Among 13 crystals of space group P3m1, we searched for one with a maximum zone-centre phonon frequency without LO shift of 921.87 cm⁻¹, within 8.00 cm⁻¹, calculating the maximum zone-centre phonon frequency without LO shift with PBE+D3(BJ) in the unnamed plane-wave code for one candidate at a time. Prior calculations supplied the mean nearest-neighbour distance for the candidates, which is tabulated as follows.

```
candidate   mean nearest-neighbour distance (Å)
Mo4Se3S5                                   2.44
Ga3InS4                                    2.39
Sn2SeS3                                    2.61
GaIn7TeSe7                                 2.66
SiPbN2                                     1.89
Al8Se5S3                                   2.40
PtSnSeS3                                   2.51
NbSnSe2S2                                  2.57
In8Se5S3                                   2.61
Ga8Se5S3                                   2.42
Ga2TeSe                                    2.51
GaInSeS                                    2.51
GaIn3Se3S                                  2.59
```

Earlier results for crystals of space group P3m1 showed that those with a larger mean nearest-neighbour distance mostly had a lower maximum zone-centre phonon frequency without LO shift. This trend guided the choice of candidates. The first candidate was Ga3InS4, with a calculated maximum zone-centre phonon frequency without LO shift of 344.97 cm⁻¹. Since the value fell short of the target, the next candidate was chosen with a smaller mean nearest-neighbour distance. The calculation for SiPbN2 (1.89 Å) yielded 927.39 cm⁻¹. This value fell within the tolerance, so the crystal was accepted and the search was concluded.